Our goal: tune the biaxial strain in the (11-20) plane until the minimum optical phonon frequency of MoSe2 (P6_3/mmc) comes to 21.95 cm⁻¹, to within 1.00 cm⁻¹. Each run is an LDA calculation done in SIESTA 5.4.2. The settings we can run are -3, -1.5, 0, +1.5 and +3 %, and those are the only ones available to us.

A first run at -1.5 % gives 38.50 cm⁻¹. The value is above the target, and one point doesn't show us the direction. A second run at +1.5 % gives 24.47 cm⁻¹. Closer, but not there yet. Going further, to +3 %, gives 17.89 cm⁻¹. The target lies between the results for +1.5 % and +3 %, which are neighbouring settings, but neither result is within the tolerance. The closest is +1.5 %, with 24.47 cm⁻¹. A straight line between the two results reaches 21.95 cm⁻¹ at about +2.1 %.